Films that contain aluminium and the search for a wanted electron affinity

This section searches 13 films that contain aluminium for an electron affinity of 3.19 eV, with a tolerance of 0.08 eV. We compute the electron affinity of one candidate after another with LDA in CP2K. The crystal structures used here come from an earlier relaxation with PBEsol. The following table gives, for every candidate, the band gap known from earlier calculations.

| candidate | crystal structure | film | band gap (eV) |
|---|---|---|---|
| AlInCu2O4(10-10) | P-3m1 | 8.0 Å | 0.4 |
| AlInP2(11-20) | P3m1 | 18.0 Å | 1.2 |
| AlGa2SbAs2(11-20) | P3m1 | 8.3 Å | 0.8 |
| Al3AsP2(11-20) | P3m1 | 5.9 Å | 0.3 |
| Ga3AlAs4(11-20) | R3m | 4.0 Å | 1.6 |
| Al2Ga3Sb4As(010) | Cm | 8.6 Å | 0.7 |
| Sc2AlN3(100) | Cmc2_1 | 10.6 Å | 0.9 |
| AlGaO3(0001) | R-3 | 17.7 Å | 3.7 |
| AlN(10-10) | wurtzite | 10.8 Å | 2.8 |
| AlAgO2(11-20) | R-3m | 7.2 Å | 1.4 |
| Al3InN4(010) | Cm | 8.0 Å | 1.6 |
| AlGa3As2P2(11-20) | R3m | 5.9 Å | 0.2 |
| Al2CS(11-20) | R3m | 6.9 Å | 1.0 |

The choice of the next candidate follows a trend seen in earlier results for films that contain aluminium: a larger band gap mostly comes with a smaller electron affinity. For Al3InN4(010), our first candidate, the calculation yields 4.10 eV. We are above the target and move to AlN(10-10), whose band gap of 2.8 eV is larger. This gives 3.14 eV. This is the crystal the search looks for, and the search ends after two runs.